Among 10 films with (100) faces, which one has an ionisation energy of 5.1 eV, within 0.1 eV? Calculations with PBEsol in VASP 6.6.1 check one candidate at a time.

Earlier calculations provide the mean nearest-neighbour distance. The table shows it for each candidate.

| candidate | crystal structure | film | mean nearest-neighbour distance (Å) |
|---|---|---|---|
| RuPbO4(100) | P-42_1m | 4.7 Å | 1.88 |
| MgPbO2(100) | P4/nmm | 8.0 Å | 2.11 |
| Te8Se(100) | C2 | 7.4 Å | 2.76 |
| CsCNO(100) | Pnma | 11.7 Å | 1.67 |
| In5SbAs4(100) | I-4m2 | 4.4 Å | 2.61 |
| Al2InAs3(100) | I-4m2 | 6.2 Å | 2.49 |
| GaInP2(100) | Pmn2_1 | 10.0 Å | 2.39 |
| ZnSiO3(100) | C2/m | 5.9 Å | 1.81 |
| NaYBi(100) | I4/mmm | 4.8 Å | 3.08 |
| Pb3TeSeS(100) | I4mm | 6.5 Å | 2.78 |

Earlier results for films with (100) faces help here. In these, the ionisation energy is mostly lower when the mean nearest-neighbour distance is larger.

Pb3TeSeS(100) is calculated first. Its ionisation energy is 4.5 eV. Too low. Next is Al2InAs3(100), whose mean nearest-neighbour distance is smaller (2.49 Å). The result is 5.1 eV. So this is the crystal we wanted. It meets 5.1 eV.